## Dependence of the mean nearest-neighbour distance of AlTlAsP (Pm) on thickness of a film with (010) faces

The aim was to find the thickness of a film with (010) faces that brings the mean nearest-neighbour distance of AlTlAsP (Pm) to 2.465 Å, within 0.001 Å. The calculations used PET-OMat-S in UPET. No setting other than 6.2, 10.4, 14.6 and 18.7 Å is accessible to the calculations.

We started at 6.2 Å and obtained 2.456 Å. The search began at an extreme setting. That run gave a value below the target. All remaining candidates therefore lie on one side. The next run, at 14.6 Å, gives 2.465 Å. This meets the tolerance. In total, the search required two runs.